Dependence of the mean nearest-neighbour distance of La4AlCuO8 (C2/m) on the biaxial strain in the (010) plane

At what biaxial strain in the (010) plane does the mean nearest-neighbour distance of La4AlCuO8 (C2/m) come to 2.0984 Å, within 0.0020 Å? To find out, calculations were run with PBEsol in VASP 6.6.1. Calculations are available only at the settings -2.4, -1.2, 0, +1.2 and +2.4 %.

At 0 %, the first calculation yields 2.0881 Å.

At this stage the value was too low. It is known that stretching a crystal usually moves its atoms apart. The search therefore turned to +1.2 %, and the result was 2.0976 Å.

The target is met at +1.2 %, where the calculation gives 2.0976 Å. This took two runs.